Finding the biaxial strain in the (010) plane that gives TiTaNbRu3 (Amm2) a chosen density

We seek the biaxial strain in the (010) plane at which TiTaNbRu3 (Amm2) has a density of 11.945 g/cm³, to within 0.020 g/cm³. The answer comes from PET-OMAD-S calculations run in UPET. Calculations are available only at -3.6, -2.4, -1.2 and 0 %.

The initial run is made at 0 % and gives 11.510 g/cm³. So far the value is too low. The relevant fact is that stretching a crystal usually lowers its density. Accordingly, -2.4 % is tried next. Its result is 11.782 g/cm³. A linear estimate from the last two results points to about -3.8 %. The closest setting that can be used is -3.6 %. It yields 11.932 g/cm³. This lies within the tolerance of the target, and the search ends.

Table 1 gathers the runs described in this section. Each row corresponds to one run, in the order performed.

```json
[
  {"strain (%)": 0, "density (g/cm³)": 11.510},
  {"strain (%)": -2.4, "density (g/cm³)": 11.782},
  {"strain (%)": -3.6, "density (g/cm³)": 11.932}
]
```